**Finding the biaxial strain in the (001) plane at which NbAlO4 (Cmmm) has a given density**

The task is to find the biaxial strain in the (001) plane at which NbAlO4 (Cmmm) has a density of 4.890 g/cm³. A deviation of 0.010 g/cm³ is allowed. Each run is a calculation with PBE, done in VASP. The allowed settings are -1, 0, +1 and +2 %. We cannot run a calculation at any other setting.

At 0 %, the first calculation gives 4.814 g/cm³. We have a value that is too low. It is known that stretching a crystal usually lowers its density. This points to -1 % as the next setting. That run gives 4.885 g/cm³. Done. The setting -1 % gives 4.885 g/cm³, which meets the target of 4.890 g/cm³.